Using GPAW 26.7.0 with PBEsol, candidates from 10 crystals of four elements are calculated one by one until the mean nearest-neighbour distance matches 2.07 Å within 0.03 Å. Known in advance is the mean atomic mass of each candidate, as listed here:

```json
[
  {"candidate": "AuGe2SbTe5 (P3m1)", "mean atomic mass (u)": 122},
  {"candidate": "NaLaHf2O6 (Amm2)", "mean atomic mass (u)": 61},
  {"candidate": "GaInCu2Se4 (I-42m)", "mean atomic mass (u)": 78},
  {"candidate": "B3BiSbAs (P3m1)", "mean atomic mass (u)": 73},
  {"candidate": "Ba3Fe2TeO5 (P4/mmm)", "mean atomic mass (u)": 66},
  {"candidate": "Ba2RuPbO6 (P4/mmm)", "mean atomic mass (u)": 68},
  {"candidate": "VWSi2Ge2 (Amm2)", "mean atomic mass (u)": 73},
  {"candidate": "Cu4BN2Cl (P4/mmm)", "mean atomic mass (u)": 41},
  {"candidate": "CsSr2AsI2 (P-6m2)", "mean atomic mass (u)": 106},
  {"candidate": "KNa2CoF6 (Fm-3m)", "mean atomic mass (u)": 26}
]
```

The choice is guided by earlier results for crystals of four elements, where a larger mean nearest-neighbour distance is mostly found together with a higher mean atomic mass.

1. Starting with GaInCu2Se4, the result is 2.43 Å.
2. The result is too high, so the search moves to a lower mean atomic mass. For Ba3Fe2TeO5, with 66 u, the value is 2.31 Å.
3. Next, a linear estimate from the last two results gives a mean atomic mass of about 42 u, so Cu4BN2Cl (41 u) is calculated. It gives 1.87 Å.
4. A straight line through the last two results puts the target at a mean atomic mass of about 52 u. Among the candidates left, NaLaHf2O6 comes nearest (61 u), and it gives 2.13 Å.

Here the search comes to an end without finding a suitable crystal. Based on the results and on the rule used to choose candidates, a mean atomic mass between 41 u and 61 u would be needed, but none of the untried candidates has one. For reference, the closest result was for NaLaHf2O6, at 2.13 Å.